We look for the strain along the line at right angles to a shortest lattice vector under uniaxial stress that brings the minimum direct gap of W2Te3Se (single layer) to 1.13 eV, within 0.01 eV, using PBE calculations in VASP. We can compute the crystal only at 0, +0.75, +1.5 and +3 %.

The first run, at 0 %, gives 1.16 eV. The search starts at an extreme setting, and the value there is too high. That leaves only one direction to go. Setting +0.75 % comes next and yields 1.13 eV. That is within the tolerance, so the search stops here.